# Screening crystals of space group C2/m that contain oxygen for a target band gap

One candidate at a time, the band gap of 13 crystals of space group C2/m that contain oxygen is calculated with PBE in the unnamed plane-wave code until one comes to 3.57 eV within 0.10 eV.

For each candidate, the volume per atom from earlier calculations is as follows.

```
candidate  volume per atom (Å³)
Li2AlO                    12.73
Si3GeO8                    8.45
Na3AlO3                   14.35
Hf2B2O                    12.59
HfSi3O2                   14.26
Nb2O5                     14.35
Sn3O4                     19.40
Ga2O3                     10.97
TiO2                      12.16
Cd2Hg3O5                  14.37
Zr2TiO6                   12.96
Hf2NbO2                   16.25
Mg2CdO3                   11.02
```

Among crystals of space group C2/m that contain oxygen, a larger volume per atom has mostly gone with a smaller band gap in earlier results. The choice follows this.

First comes Cd2Hg3O5. Its band gap is 0.00 eV.

Below target. Next is Si3GeO8, whose volume per atom is smaller, at 8.45 Å³. It returns 3.57 eV.

This crystal is the one sought, and the search ends.